One candidate at a time, rev-vdW-DF2 runs in VASP 6.6.1 look for a crystal among 12 crystals of space group Pmn2_1 with a minimum direct gap of 1.04 eV, within 0.08 eV.

Earlier calculations give the volume per atom of each candidate:

| candidate | volume per atom (Å³) |
|---|---|
| MgGeF4 | 11.85 |
| GeO | 16.05 |
| SnPbSe2 | 28.30 |
| Pb2TeSe | 32.16 |
| SnO | 19.04 |
| PbO | 19.08 |
| GeSnPCl | 24.79 |
| SiCN2 | 9.02 |
| Pb2SeS | 27.95 |
| CaSe4S | 33.22 |
| Ge2NF | 14.69 |
| GeSnPI | 27.72 |

Earlier results for crystals of space group Pmn2_1 show that a larger volume per atom mostly goes with a smaller minimum direct gap, which guides the choice. The first candidate, SnPbSe2, gives 0.68 eV. To go up, the next choice is GeSnPCl, whose volume per atom of 24.79 Å³ is smaller. It gives 1.22 eV. A straight line through the last two results puts the target at a volume per atom of about 25.96 Å³. Of those left, GeSnPI comes nearest (27.72 Å³) and gives 1.01 eV. This is the crystal that was wanted, and the search ends.